At which strain along [010] under uniaxial stress does the volume per atom of TiO2 (C2/m) reach 12.311 Å³, within 0.009 Å³? Calculations with PBE in VASP 6.6.1 are used to find out. For this, the options are 0, +1.2, +2.4 and +3.6 %, with nothing outside that list.

The first run, at +3.6 %, gives 12.380 Å³. The value so far is too high. Since stretching a crystal usually gives it more volume, the next run uses +1.2 %, which gives 12.254 Å³.

A straight line through the last two runs reaches the target at about +2.3 %. The nearest available setting is +2.4 %, which gives 12.315 Å³. That is within tolerance of the target, so the search stops here after three runs.